Finding the biaxial strain in the (110) plane that gives CsRbH2 (P4/mmm) a chosen density

Calculations with PBEsol in VASP 6.6.1 are used to find the biaxial strain in the (110) plane at which CsRbH2 (P4/mmm) has a density of 3.892 g/cm³. A deviation of up to 0.010 g/cm³ is accepted. The search is limited to the settings -2.4, -1.2, 0, +1.2 and +2.4 %, since runs are possible there and nowhere else.

A first run at 0 % gives 3.816 g/cm³. So far the result is too low. It is known that stretching a crystal usually lowers its density. This points to -1.2 % as the next setting, which gives 3.885 g/cm³. That lies within the tolerance around the target of 3.892 g/cm³. The search stops here.